Density of states near the Fermi level across crystals that contain mercury: a search for a target value

We search among 11 crystals that contain mercury for one with a density of states near the Fermi level of 0.173 states/eV per atom within 0.020 states/eV per atom, computing one candidate at a time with optB88-vdW in CP2K 2026.2.

We take the mean nearest-neighbour distance of each candidate from earlier calculations and collect it in the table below.

| candidate | mean nearest-neighbour distance (Å) |
|---|---|
| HgPdSi2 (Cmcm) | 2.585 |
| Hg5Te2SeS2 (I4mm) | 2.821 |
| Hg3Pt2Sn (R3m) | 2.793 |
| NaHgF2 (R-3m) | 2.282 |
| HgSnTeSe (R3m) | 3.042 |
| HgSe (rock salt) | 2.919 |
| HgPtTeSe (P4/mmm) | 2.853 |
| CaHg (CsCl type) | 3.268 |
| HgSiBiN (P3m1) | 2.144 |
| CdHgAsCl (P3m1) | 2.678 |
| HgPbTe2 (R-3m) | 3.179 |

Earlier results for crystals that contain mercury show that those with a larger mean nearest-neighbour distance mostly have a higher density of states near the Fermi level. This guides the choice of the next candidate. The search opens with HgPbTe2. Its density of states near the Fermi level is 0.370 states/eV per atom. To lower the result, we pick Hg3Pt2Sn, whose mean nearest-neighbour distance is smaller at 2.793 Å. The calculation gives 0.468 states/eV per atom. For Hg3Pt2Sn the value moves the wrong way. The mean nearest-neighbour distance guides the search only in part, and we continue. To lower the result, we pick HgSiBiN, whose mean nearest-neighbour distance is smaller at 2.144 Å. The calculation gives 0.163 states/eV per atom. We accept HgSiBiN, which gives 0.163 states/eV per atom and thus meets the target after three runs.